The question considered is which biaxial strain in the (001) plane brings the density of PtW3 (Pm-3n) to 19.5 g/cm³, with a tolerance of 0.1 g/cm³. It is answered by TM calculations in VASP 6.6.1. Calculations are available only at the following settings: -1, 0, +1 and +2 %.

The search begins at 0 %, where the result is 19.8 g/cm³. As stretching a crystal usually lowers its density, and the value obtained so far was too high, the search continued with +1 %. The result was 19.5 g/cm³. This value lies within the tolerance of the target, and the search stops after two runs.